# Target maximum zone-centre phonon frequency without LO shift within a set of crystals of space group I-4

Among 11 crystals of space group I-4, one is sought whose maximum zone-centre phonon frequency without LO shift equals 517.85 cm⁻¹ to within 10.00 cm⁻¹. Calculations with PBEsol in the unnamed plane-wave code are made for a single candidate at a time. Earlier calculations give the following values of bulk modulus for the candidates.

| candidate | bulk modulus (GPa) |
|---|---|
| CaIn2Te4 | 17.15 |
| LiAgB2S4 | 88.69 |
| GaAgSnS4 | 33.80 |
| LiGaSnS4 | 27.06 |
| TlCu2BSe4 | 72.49 |
| Mg4BeSe5 | 52.68 |
| MgBeGe2As4 | 64.93 |
| Al4GaAs5 | 71.69 |
| GaCuSiSe4 | 44.13 |
| Al4GaP5 | 86.55 |
| Al4GaN5 | 197.95 |

In earlier work on crystals of space group I-4, those with a higher bulk modulus were mostly found to have a higher maximum zone-centre phonon frequency without LO shift. Candidates are picked with this in mind.

A first calculation, for MgBeGe2As4, returns 483.39 cm⁻¹.

The value falls short of the target, so the next candidate should have a higher bulk modulus. TlCu2BSe4, at 72.49 GPa, gives 517.53 cm⁻¹.

This is the crystal that was sought, and the search ends here.